**Search over strain along [110] under uniaxial stress for a target basal-plane lattice thermal conductivity at 300 K in SiO2 (rutile)**

Calculations with PBEsol in VASP 6.6.1 were used to establish at which strain along [110] under uniaxial stress the basal-plane lattice thermal conductivity at 300 K of SiO2 (rutile) comes to 82.52 W/(m K), with a tolerance of 1.00 W/(m K). Of all conceivable settings, runs are possible only at -3.6, -2.4, -1.2 and 0 %.

An initial calculation at 0 % resulted in 65.29 W/(m K).

A value that was too low was obtained with the first run, which used an extreme setting. Settings on one side only are left to be tried. -2.4 % was run next and yielded 82.17 W/(m K). This lies within the tolerance, and the search was completed.